Using rev-vdW-DF2 in CP2K, the change in volume per atom of 14 point defects in crystals that contain nitrogen is calculated one candidate at a time until one lies within 0.200 % of 3.874 %.

The table below lists the distance to the site's neighbours of each candidate from earlier calculations.

| candidate | crystal structure | defect | mean distance to neighbours (Å) |
|---|---|---|---|
| Sc2GaN3 | P-3m1 | Zr-doped, cell of 24 atoms | 2.234 |
| HfN | rock salt | 3.7% Cd | 2.342 |
| In3P2N | P3m1 | Si-doped, cell of 24 atoms | 2.594 |
| Al2PN | R3m | C-doped, cell of 28 atoms | 2.016 |
| ZrTi3NbN5 | I4mm | 20% S | 2.576 |
| NbWCN | P3m1 | 11.1% Ta | 2.229 |
| Lu3Sc2N5 | R-3m | 6.67% O | 2.380 |
| HfTi2N3 | Immm | 6.67% P | 2.363 |
| YSc2AlN4 | C2/m | 25% Zr, +1% biaxial strain in the (100) plane | 2.276 |
| ZrAlMoN3 | I4mm | 6.67% S | 2.437 |
| TaVN2 | P-6 | 16.7% Sb | 2.397 |
| Al2Ga4PN5 | P3m1 | 5% O | 2.033 |
| TaNb3N4 | P-6m2 | W-doped, cell of 32 atoms | 2.193 |
| HfTi4CN4 | R3m | 8.33% Se | 2.470 |

For point defects in crystals that contain nitrogen, earlier results indicate that the change in volume per atom is mostly larger where the distance to the site's neighbours is larger. The choice of candidates follows this.

The search begins with ZrTi3NbN5 with 20% S. Its change in volume per atom is 13.679 %. The result exceeds the target. The next candidate therefore has a smaller distance to the site's neighbours: Al2Ga4PN5 with 5% O (2.033 Å), which gives 0.795 %. Joining the last two results by a straight line gives about 2.163 Å as the distance to the site's neighbours for the target. W-doped TaNb3N4, with 2.193 Å, is nearest among those left and gives -0.420 %. The result for W-doped TaNb3N4 moved away from the target, against the rule of thumb, so the distance to the site's neighbours is not all that counts. The search continues. Being below the target, this calls for a larger distance to the site's neighbours. TaVN2 with 16.7% Sb, at 2.397 Å, gives 3.974 %. The crystal matches the target value 3.874 % within the tolerance, which ends the search.